The target is a Poisson's ratio of 0.316 for YCu (CsCl type), within 0.002. The setting to vary is share of Cu replaced by Au. Each run uses PET-OMAD-S in UPET. The settings at which a calculation may be performed are restricted to 0, 33.3, 66.7 and 100 %.

The first result is 0.328. It comes from the run at 66.7 %. This is too high. One run does not show which way to go. So the second run is at 33.3 %. It gives 0.317. This result is within the tolerance. In total the search used two runs.